You want to know what biaxial strain in the (0001) plane brings the mean nearest-neighbour distance of TaNbN2 (P-6) to 2.0650 Å, give or take 0.0010 Å. I find out with PBEsol in VASP 6.6.1. I can run the calculations at -2.4, -1.6, -0.8 and 0 % and at no other settings.

At 0 %, the first run comes out at 2.0732 Å. At this point the result is too high, and stretching a crystal usually moves its atoms apart. That points to -0.8 %, and the run there gives 2.0645 Å. This meets the target 2.0650 Å within the tolerance, so no further runs are needed.